# Finding the thickness of a film with (11-20) faces at which YB2 (P6/mmm) reaches a target work function

I looked for the thickness of a film with (11-20) faces that brings the work function of YB2 (P6/mmm) to 3.07 eV, within 0.01 eV, using PBE in VASP and trying one setting after another. Before these calculations, the structures were relaxed with PBEsol. Runs are possible only at 6.5, 8.2, 9.8 and 11.5 Å, so that is the set of settings to choose from.

The first run, at 11.5 Å, gave 2.92 eV. With the first run at the very end of the range and its value too low, there was just one direction left to go. 9.8 Å came next and gave 3.00 eV.

The change was in the right direction, only too small, so I moved further to 8.2 Å. That gave 3.01 eV. That step went the right way but not far enough, so I went further on to 6.5 Å, which gave 3.07 eV. Since this lies within the tolerance, the search was complete after four runs.

Below is the full list of those runs, kept in the order in which they were made.

| thickness (Å) | work function (eV) |
|---|---|
| 11.5 | 2.92 |
| 9.8 | 3.00 |
| 8.2 | 3.01 |
| 6.5 | 3.07 |